We ask which of 12 crystals of space group Pmm2 that contain sulfur has a mean nearest-neighbour distance of 2.874 Å, within 0.030 Å. We compute the mean nearest-neighbour distance for one candidate at a time with PBEsol in GPAW.

The table below lists the known mean atomic mass of each candidate.

\begin{tabular}{lr}
\hline
candidate & mean atomic mass (u) \\
\hline
MgZnSeS & 50.2 \\
NaYSO & 40.0 \\
CaGeCS & 39.2 \\
Cd4Te2SeS & 102.0 \\
BePbSeS & 81.8 \\
MgCd3Te2SeS & 91.0 \\
MgZnHg2S4 & 77.4 \\
BaVSO2 & 50.5 \\
Ge4TeSe2S & 76.0 \\
Cd4TeSeS2 & 90.0 \\
Pb4Se3S & 137.2 \\
ZnGeCS & 45.5 \\
\hline
\end{tabular}

Earlier results for crystals of space group Pmm2 that contain sulfur show that a higher mean atomic mass mostly goes with a larger mean nearest-neighbour distance. This trend guides the choice of candidates.

The first candidate is CaGeCS. Its mean nearest-neighbour distance comes out as 2.184 Å.

Since the value is below the target, we try Pb4Se3S, with a higher mean atomic mass of 137.2 u. This gives 2.992 Å.

The value lies above the target, so we move to a lower mean atomic mass. Cd4Te2SeS has 102.0 u and gives 2.632 Å.

The search ends without a match. The results so far and the search rule place the wanted crystal at a mean atomic mass between 102.0 u and 137.2 u. No untried candidate has a mean atomic mass in that range. The closest result was that of Pb4Se3S, at 2.992 Å.